Which of 15 crystals that contain scandium has an effective hole mass of 0.912 mₑ within 0.060 mₑ? Candidates are calculated one at a time with PBEsol in Quantum ESPRESSO.

Known minimum direct gaps of the candidates, from earlier calculations, are as follows.

| candidate | minimum direct gap (eV) |
|---|---|
| YSc2InN4 (P2/m) | 0.709 |
| ScAgO2 (P6_3/mmc) | 2.705 |
| YScB2O6 (R-3) | 4.594 |
| Sc6GaInN8 (C2) | 0.909 |
| Sc2Al3InN6 (P-3m1) | 1.913 |
| YSc6InN8 (C2/m) | 0.334 |
| ScCuS2 (P3m1) | 1.482 |
| Y2ScAlO6 (P-6m2) | 3.132 |
| Sc2SeO2 (I4/mmm) | 2.024 |
| Sc4ZnCdO8 (F-43m) | 3.034 |
| Sc2AlInO6 (R3) | 3.878 |
| ScAl3N4 (Pm-3m) | 1.974 |
| Sc2AlGaN4 (R3m) | 1.388 |
| ScPO4 (Cmmm) | 1.215 |
| YSc3Al2O9 (P3m1) | 3.218 |

For crystals that contain scandium, earlier results show that those with a larger minimum direct gap mostly have a larger effective hole mass. The next candidate is chosen on this basis.

The first candidate is Sc2SeO2, with an effective hole mass of 0.470 mₑ. The last value is too low. Moving to a larger minimum direct gap, the next candidate is Sc4ZnCdO8, with 3.034 eV. It gives 0.923 mₑ. This is the crystal sought, and the search ends.